Wanted is the biaxial strain in the (001) plane at which the in-plane stress of Sc3AlN4 (I4/mmm) comes to 4.37 GPa, give or take 0.40 GPa. The answer comes from calculations with PBEsol in Quantum ESPRESSO. Results can be obtained at -1, -0.5, +0.5 and +1 % only.

The first run, at −1 %, gives −4.78 GPa. So far the value is too low. It is known that more stretching needs more tensile stress. This points to +0.5 % as the next setting. The result is 2.14 GPa.

A straight line through the last two runs reaches the target near +0.98 %. The nearest available setting is +1 %, which gives 4.16 GPa. With 4.16 GPa at +1 %, the target of 4.37 GPa is met.

The following table gives all runs in sequence.

| strain (%) | in-plane stress (GPa) |
|---|---|
| −1 | −4.78 |
| 0.5 | 2.14 |
| 1 | 4.16 |